### Selecting a crystal by its formation energy from among crystals of four elements

Which of the 8 crystals of four elements reaches a formation energy of −0.4810 eV/atom, within 0.0900 eV/atom? The candidates are calculated in turn with PBE, using VASP 6.6.1. Values of the volume per atom from earlier calculations are available for all candidates and are listed below.

```
candidate	structure	volume per atom (Å³)
ScGaGeS4	I-4m2	20.0
SrZnSn2O6	P4/mmm	13.5
BaNiPd3C	Pnma	16.7
Ba2YTaO6	Fm-3m	15.5
ZrHfSn2O8	C2/m	12.8
Si2GeSn3Se12	P1	30.5
Tl6BiSbO6	Cm	25.0
MgCuSO	Pmmm	14.9
```

Since earlier results for crystals of four elements show that a larger volume per atom mostly comes with a higher formation energy, the candidates are chosen with this in mind. Starting with Ba2YTaO6, the formation energy is found to be −3.2039 eV/atom. This is too low, so a crystal with a larger volume per atom is chosen next: Si2GeSn3Se12, with a volume per atom of 30.5 Å³. It gives −0.2562 eV/atom. This is too high, so a crystal with a smaller volume per atom is chosen next: Tl6BiSbO6, with a volume per atom of 25.0 Å³. It gives −0.8015 eV/atom. The rule guiding the search and the values computed so far both point to a volume per atom from 25.0 Å³ to 30.5 Å³. Every candidate not yet tried lies outside this interval. The search therefore ends after three runs, with Si2GeSn3Se12 closest at −0.2562 eV/atom.